Determination of the strain along a shortest lattice vector under uniaxial stress required for a target mean nearest-neighbour distance in WS2 (single layer)

For WS2 (single layer), the strain along a shortest lattice vector under uniaxial stress required to bring the mean nearest-neighbour distance to 2.4249 Å, within 0.0008 Å, was established by a series of PBEsol calculations with GPAW. Only the settings 0, +1.5, +3 and +6 % could be sampled in the calculations.

The search was started at +1.5 %, where 2.4129 Å was found. The value obtained so far was too low. Since stretching a crystal usually moves its atoms apart, the search moved to +3 %, which gave 2.4170 Å. A straight line through the last two runs reaches the target at about +5.9 %. The nearest available setting, +6 %, gave 2.4250 Å. Agreement within the tolerance was thereby reached after three runs, and the search was ended.